The aim here is to find the pressure at which the lattice parameter a of YVCoAu (Amm2) equals 4.3668 Å to within 0.0050 Å. The calculations use PBE as implemented in VASP. Calculations are available only at 0, 2.5, 5 and 10 GPa.

Beginning at 2.5 GPa, the calculation returns 4.3971 Å. It is known that pressure usually shortens the lattice parameters. Given a result that is too high, the search continued with 5 GPa, which gave 4.3689 Å. The value falls within the tolerance, which ends the search after two runs.